### Matching a required density of states near the Fermi level within crystals that contain tin

This search targets a density of states near the Fermi level of 0.4 states/eV per atom, within 0.1 states/eV per atom, among 10 crystals that contain tin. Each candidate is calculated separately with PBEsol in GPAW. Below, each candidate is given with its volume per atom from prior calculations.

```
candidate	volume per atom (Å³)
CuAgPdSn (F-43m)	15.9
ScSn3 (P6_3/mmc)	23.8
CdSnS2 (P4/mmm)	21.4
GaAuSn (I4mm)	20.1
Ge3Sn (C2/m)	25.7
SiGeSn (Ima2)	25.2
Si3Ge4Sn3 (Cm)	24.9
Ti3Sn (P6_3/mmc)	17.3
MnWSn (P6_3/mmc)	16.4
Ge5Sn3 (Cm)	27.0
```

For crystals that contain tin, a lower density of states near the Fermi level has mostly been found together with a larger volume per atom, and the selection relies on this.

1. For MnWSn, the first candidate, the density of states near the Fermi level comes out as 0.8 states/eV per atom.
2. The value is too high. Next comes CdSnS2, with a larger volume per atom of 21.4 Å³, giving 0.2 states/eV per atom.
3. Linear estimation gives a volume per atom of about 19.7 Å³ for the target. Among the candidates left, GaAuSn lies nearest at 20.1 Å³, and its result is 0.4 states/eV per atom.

After three runs, this crystal is identified as the one sought.